# Finding a wanted density among crystals that contain lithium

Among 13 crystals that contain lithium, I wanted to find one with a density of 1.4 g/cm³, allowing 0.2 g/cm³. Rather than calculating all of them, I computed the density with PBE+D3(BJ) in VASP for one candidate after another.

The candidates and their known mean atomic masses are as follows.

```
candidate          mean atomic mass (u)
LiHO (Cmcm)                        7.98
LiAsO2 (P3m1)                     28.46
SrLi (CsCl type)                  47.28
Li2As3 (C2/m)                     47.73
Li2CuBr2Cl (P3m1)                 45.45
LiH2N (Fddd)                       5.74
LiGaSb2Se5 (P3m1)                 79.45
LiMgAs (P4/nmm)                   35.39
LiAlAuPb (F-43m)                 109.52
Li2C3 (C2/m)                       9.98
LiAlBr4 (Cmmm)                    58.92
LiBiO2 (P4mm)                     61.98
Li2Be2SeC (P4mm)                  20.48
```

Earlier results for crystals that contain lithium show that those with a higher mean atomic mass mostly have a higher density. I use this to guide the choice of the next candidate. For LiMgAs, the first candidate, I obtain 3.5 g/cm³. Too high. The next choice is therefore LiH2N, with a lower mean atomic mass of 5.74 u. Its result is 1.3 g/cm³. This is the crystal I was looking for, so the search ends here, after two runs.